The aim was to find, among 8 crystals of two elements, one whose volume per atom is 6.834 Å³ to within 0.500 Å³. I used HISS in the unnamed plane-wave code and calculated one candidate at a time.

Below, each candidate is listed with its known mean atomic mass.

| candidate | structure | mean atomic mass (u) |
|---|---|---|
| BeSe | NiAs type | 43.99 |
| MgTe | NiAs type | 75.95 |
| PtSe2 | Pa-3 | 117.67 |
| BaO | P6_3/mmc | 76.66 |
| CoSi | Pnma | 43.51 |
| BeO | wurtzite | 12.51 |
| Cd2Cu | antifluorite | 96.12 |
| AuSn | NiAs type | 157.84 |

I relied on a trend seen in earlier results for crystals of two elements: where the mean atomic mass is higher, the volume per atom is mostly larger as well.

A first run for BeSe gives 14.568 Å³.

The result lies above the target, so the next candidate was BeO, with a lower mean atomic mass of 12.51 u. Its result is 6.760 Å³.

This is the crystal sought, with a value that matches 6.834 Å³ within the tolerance.